The aim is to identify, among 13 crystals with the cubic perovskite structure, a crystal whose longitudinal speed of sound is 3.98 km/s within 0.20 km/s. Calculations with SevenNet-0 in SevenNet 0.13.0 are performed on one candidate at a time. The mean nearest-neighbour distances of the candidates are known from previous calculations and are given below.

```
candidate	mean nearest-neighbour distance (Å)
SrZrO3	2.273
CsCdBr3	3.041
BaInH3	2.334
KNiF3	2.205
RbZnF3	2.268
SrHfO3	2.242
YCuO3	2.048
LaScO3	2.207
BaCuF3	2.305
SrSnO3	2.227
SrTiO3	2.135
NaAgF3	2.353
CaRuO3	2.130
```

In crystals with the cubic perovskite structure, a larger mean nearest-neighbour distance has usually been associated with a lower longitudinal speed of sound. This observation, limited to crystals with the cubic perovskite structure, guides the order in which candidates are examined.

For LaScO3, the first candidate, the longitudinal speed of sound is found to be 6.97 km/s. As the result is too high, NaAgF3 is chosen next, its mean nearest-neighbour distance of 2.353 Å being larger. It produces 4.14 km/s. The value lies within the tolerance of the target, and the crystal sought has been identified after two runs.